The task is to identify which of 8 crystals that contain indium has a band gap of 1.291 eV, within 0.040 eV. The band gap is calculated for one candidate at a time with HSE06@PBE in GPAW 26.7.0. The crystal structures used here had previously been relaxed with rVV10.

Each candidate is listed below together with its known mean atomic mass.

| candidate | mean atomic mass (u) |
|---|---|
| In2Ge2O5 (P-3m1) | 50.54 |
| InGeBi3Te7 (P3m1) | 142.30 |
| InGe2SbTe5 (P3m1) | 113.32 |
| InGe2SbS5 (P3m1) | 60.24 |
| In2ICl (Amm2) | 98.00 |
| AlGa4InN6 (Cmm2) | 42.06 |
| InBN2 (Pmma) | 38.41 |
| InGe2SbSe5 (P3m1) | 86.30 |

The selection relies on a trend seen in earlier results for crystals that contain indium: those with a higher mean atomic mass mostly have a smaller band gap.

The initial candidate is InGe2SbSe5, which gives 0.931 eV.

With the result too low, a candidate with a lower mean atomic mass is selected, namely In2Ge2O5 at 50.54 u. It yields 1.097 eV.

To raise the result, the next crystal has a lower mean atomic mass: InBN2, at 38.41 u. Its calculation gives 1.292 eV.

The crystal sought has thus been found after three runs.